Target density of states near the Fermi level 0.49 states/eV per atom, tolerance 0.04 states/eV per atom, among 11 films that contain scandium. Calculations one candidate at a time, PBEsol in VASP. Candidates and their mean nearest-neighbour distance from prior calculations:

```
candidate      crystal structure                    film  mean nearest-neighbour distance (Å)
Sc2CO(10-10)                R-3m                   3.7 Å                                2.078
ScInAu2(110)             Heusler                   4.7 Å                                2.807
ScNbC2(11-20)               R-3m                   4.8 Å                                2.159
ScP(001)               rock salt                  10.5 Å                                2.593
Sc2Al(10-10)            P6_3/mmc                   8.4 Å                                2.835
ScTaAl2(100)              Pmn2_1                   3.8 Å                                2.655
ScCoSi(010)                 Pnma                   4.0 Å                                2.290
ScTaC2(11-20)               R-3m                   9.5 Å                                2.131
La2ScAg3(110)                  –  7 Å, La at the surface                                2.889
ScAlCdAg(110)              F-43m                   9.4 Å                                2.834
Sc3In(111)                     –  8 Å, In at the surface                                3.116
```

Among films that contain scandium, those with a larger mean nearest-neighbour distance have mostly had a higher density of states near the Fermi level in earlier results. The choice follows this trend.

1. First candidate: ScInAu2(110), with a density of states near the Fermi level of 0.67 states/eV per atom.
2. Since the value is above the target, ScTaAl2(100) follows, with its smaller mean nearest-neighbour distance of 2.655 Å. It gives 1.14 states/eV per atom.
3. ScTaAl2(100) does not follow the rule of thumb: its result is further from the target. Other factors besides the mean nearest-neighbour distance play a part. A smaller mean nearest-neighbour distance should lower the result. Candidate ScTaC2(11-20) (2.131 Å) gives 0.29 states/eV per atom.
4. A straight line through the last two results puts the target at a mean nearest-neighbour distance of about 2.254 Å. Nearest among those left: ScCoSi(010) (2.290 Å), giving 0.91 states/eV per atom.
5. From a linear estimate the target lies at a mean nearest-neighbour distance of about 2.182 Å. ScNbC2(11-20), with 2.159 Å, comes nearest of those left and gives 0.49 states/eV per atom.

This crystal is the one sought. Search complete.